**Searching crystals that contain zinc for a target elastic constant C11**

We searched 11 crystals that contain zinc for one with an elastic constant C11 of 269.3 GPa, within 8.0 GPa. Each candidate was calculated in turn with MACE-MPA-0 in MACE.

Earlier calculations give the mean nearest-neighbour distance of every candidate. These values are listed below.

| candidate | structure | mean nearest-neighbour distance (Å) |
|---|---|---|
| MgZn4O5 | R-3m | 2.16 |
| Zn2AlNi3 | P4/mmm | 2.50 |
| ZnCuRh4O8 | F-43m | 2.04 |
| Zn2CuAu | Heusler | 2.67 |
| Y3Zn2Cu | P4/mmm | 3.06 |
| ZnCo2Sn | P4/mmm | 2.59 |
| ZnGeN2 | R3m | 1.90 |
| MgZnSn2Sb4 | I-4 | 2.74 |
| Zn8AgAu7 | Pm-3m | 2.75 |
| Zn3Hg2Se4S | R3m | 2.49 |
| Ti4ZnPbC2 | P-6m2 | 2.33 |

For crystals that contain zinc, earlier results show that the elastic constant C11 is mostly lower where the mean nearest-neighbour distance is larger. The search made use of this.

1. For ZnCo2Sn, the first candidate, the elastic constant C11 is 196.1 GPa.
2. The result falls short of the target. Ti4ZnPbC2, with its smaller mean nearest-neighbour distance of 2.33 Å, gives 267.7 GPa.

This is the crystal that was sought.